### Search among crystals of space group P4/mmm that contain oxygen for a crystal with a set volume per atom

Among 13 crystals of space group P4/mmm that contain oxygen, a crystal with a volume per atom of 21.84 Å³, within 0.50 Å³, is sought. Candidates are calculated one after the other with PBE in VASP.

The following table gives the mean atomic mass, already known, for each candidate.

```
candidate  mean atomic mass (u)
MgZn3O4                    35.6
AsO                        45.5
Na5RuSO2                   31.1
Li2O                       10.0
Cd2BiO2                    93.2
Ga2SnO                     68.5
Bi3SbO3                   113.8
Na3AlO3                    20.6
Mg2Ti3O3                   30.0
SrCaSO                     43.9
Sr2AlO                     54.6
SnBi2O5                    77.1
Ti2NO                      31.4
```

In choosing candidates, use is made of earlier results for crystals of space group P4/mmm that contain oxygen, in which a larger volume per atom was mostly found where the mean atomic mass was higher.

A first calculation was made for Ti2NO, giving 9.70 Å³. The value is too low. The search moves to a higher mean atomic mass. For Cd2BiO2, with 93.2 u, the result is 21.52 Å³. This crystal is therefore taken to be the one sought, and the search is concluded after two runs.